PBEsol calculations in GPAW 26.7.0 are used to find the pressure that gives Co3IrSi3Ge (R3) a maximum zone-centre phonon frequency without LO shift of 431.49 cm⁻¹. A result within 1.00 cm⁻¹ counts as a match. No setting other than 0, 2.5, 5, 7.5 and 10 GPa is open for a run.

The search starts at 0 GPa. The result there is 413.17 cm⁻¹. An extreme setting was tried first. The value it gave was too low. Only one direction is left open. With 5 GPa, the value is 427.71 cm⁻¹. The direction was right, the distance too short. A run at 7.5 GPa gives 434.75 cm⁻¹. Between 5 GPa and 7.5 GPa there is no further setting. The target of 431.49 cm⁻¹ lies between their two results. Each misses it by more than the tolerance. The closer is 7.5 GPa, giving 434.75 cm⁻¹. A linear estimate places the target near 6.3 GPa.